This search sought the pressure giving AlB5N6 (Amm2) a band gap of 1.76 eV, within 0.03 eV. All runs used LDA with SIESTA 5.4.2. The crystal structures had been relaxed with PBE+D3(BJ) before these calculations. Runs were possible only at 0, 1.5, 3 and 4.5 GPa.

A first calculation at 0 GPa returned 2.26 eV. An initial value above the target, obtained at the limit of the range, left settings on only one side to try. Next was 1.5 GPa: 2.05 eV.

From a straight line through the last two points, the target lay at about 3.6 GPa. A run at the nearest available setting, 3 GPa, returned 1.88 eV. A straight line through the last two runs reached the target at about 4.1 GPa. The nearest available setting, 4.5 GPa, gave 1.74 eV. The tolerance was met at this point, and the search for 1.76 eV was complete.

All runs described above are listed below in the order in which they were made.

```
pressure (GPa)  band gap (eV)
0                        2.26
1.5                      2.05
3                        1.88
4.5                      1.74
```